So, for BeSe (zinc blende): which strain along [111] under uniaxial stress brings its volume per atom to 16.81 Å³, to within 0.02 Å³? We'll work it out with GFN1-xTB, using tblite 0.8.0. The runs are limited to -1.5, -0.75, 0, +0.75 and +1.5 %, with nothing in between.

At 0 %, the result is 17.01 Å³.

The value so far is too high, and we know that stretching a crystal usually gives it more volume. That points us to -1.5 %, which gives 16.82 Å³. This is close enough to 16.81 Å³, within the tolerance, so the search is done after two runs.